Goal: find the pressure at which the mean nearest-neighbour distance of Ni2AsP (C2/m) reaches 2.277 Å, within 0.001 Å. Calculations with PBEsol in VASP answer this. The settings open to us are limited to 0, 2, 4, 6 and 8 GPa.

First run at 8 GPa gives 2.265 Å.

Current result too low, and pressure usually brings the atoms closer together, so the search moves to 4 GPa. Result: 2.277 Å. Target reached within the tolerance after two runs, so no further runs are needed.